**Finding the biaxial strain in the (10-10) plane that gives CoRh (WC type) a target Fermi velocity**

For CoRh (WC type), we look for the biaxial strain in the (10-10) plane giving a Fermi velocity of 3.13 ×10⁵ m/s, accepting results within 0.03 ×10⁵ m/s. The calculations use PBEsol in FLEUR MaX-R8.1. No intermediate settings are available, as runs are limited to -2.4, -1.2, 0, +1.2 and +2.4 %.

We start at 0 %, which gives 3.33 ×10⁵ m/s. Too high. A single run cannot indicate the direction of change, so we try -1.2 % next, which gives 3.21 ×10⁵ m/s. A straight line through the last two runs reaches the target at about -2.0 %. The nearest available setting is -2.4 %, which gives 3.08 ×10⁵ m/s. The search ends without a match. Settings -2.4 % and -1.2 % are adjacent and bracket 3.13 ×10⁵ m/s, yet both results fall outside the tolerance. Of the two, -2.4 % comes closest with 3.08 ×10⁵ m/s, and linear interpolation places the target at roughly -1.9 %.